The question here is which of the 10 crystals of space group R-3 comes to a density of 6.9 g/cm³, to within 0.1 g/cm³. Calculations are done one candidate at a time, with HSE06 in the unnamed plane-wave code.

Known values of mean atomic mass for all candidates:

```json
[
  {"candidate": "CdGeO3", "mean atomic mass (u)": 46.6},
  {"candidate": "CoPtH6", "mean atomic mass (u)": 32.5},
  {"candidate": "CdSnO3", "mean atomic mass (u)": 55.8},
  {"candidate": "CdPbO3", "mean atomic mass (u)": 73.5},
  {"candidate": "ZnSiO3", "mean atomic mass (u)": 28.3},
  {"candidate": "Ba2TaBiO6", "mean atomic mass (u)": 76.1},
  {"candidate": "Ba2LaTaO6", "mean atomic mass (u)": 69.1},
  {"candidate": "CoPtCl6", "mean atomic mass (u)": 58.3},
  {"candidate": "CdSiO3", "mean atomic mass (u)": 37.7},
  {"candidate": "In2CdSiO6", "mean atomic mass (u)": 46.6}
]
```

The choice was guided by earlier results for crystals of space group R-3: where the mean atomic mass is higher, the density is mostly higher as well.

Starting with CdPbO3, the calculated density is 8.8 g/cm³. Too high. Moving to a lower mean atomic mass, the search takes CdGeO3, at 46.6 u, which returns 6.8 g/cm³. The result lies within the tolerance, which makes this the crystal being looked for.